NaLiB2F8 (Amm2): choice of biaxial strain in the (010) plane for a target band gap

For NaLiB2F8 (Amm2), the biaxial strain in the (010) plane is varied until the band gap comes within 0.01 eV of 8.21 eV. All runs use PBEsol in Quantum ESPRESSO. No setting other than -1, -0.5, 0, +0.5 and +1 % is open for a run.

The search starts at +0.5 %. The result there is 8.07 eV. Too low. A single run cannot show the direction, so -0.5 % is tried next. It gives 8.16 eV. The last two points, joined by a straight line, meet the target at about -1.06 %. The closest setting on offer is -1 %. There the value is 8.21 eV. The result meets the target within the tolerance. No further runs are needed.

The table below lists every run in chronological order.

| strain (%) | band gap (eV) |
|---|---|
| 0.5 | 8.07 |
| -0.5 | 8.16 |
| -1 | 8.21 |